We seek the strain along [100] under uniaxial stress at which the uniaxial stress of Ba2CaNb3O9 (Cmmm) equals 2.54 GPa to within 0.40 GPa. The calculations use PET-OMAD-S as implemented in UPET. Runs are limited to -2, -1, +1 and +2 %, and no intermediate settings are available.

Starting at +1 %, we obtain 1.82 GPa. So far the value is too low. It is known that more stretching needs more tensile stress. The search therefore moves to +2 %, which gives 3.67 GPa. The target of 2.54 GPa falls between the results obtained for +1 % and +2 %, two adjacent settings, and both miss it by more than the tolerance. The search therefore ends with +1 % as the closest setting, at 1.82 GPa. A straight line through the two results reaches the target near +1.4 %.